# The biaxial strain in the (001) plane at which Ba2YNbO6 (Fm-3m) reaches a given volume per atom

At what biaxial strain in the (001) plane does the volume per atom of Ba2YNbO6 (Fm-3m) come to 15.05 Å³, within 0.03 Å³? This is answered by calculations with PBEsol, carried out in VASP. The data set contains runs for 0, +0.8, +1.6 and +2.4 %, and for no other settings.

Starting at 0 %, the calculation gives 14.85 Å³. The current value is too low, and stretching a crystal usually gives it more volume. The search therefore moves to +1.6 %, which gives 15.22 Å³. Following a straight line through the two most recent runs, the target would be met at roughly +0.86 %. At +0.8 %, the nearest setting, the result is 15.03 Å³. With 15.03 Å³ at +0.8 %, the target of 15.05 Å³ is reached after three runs.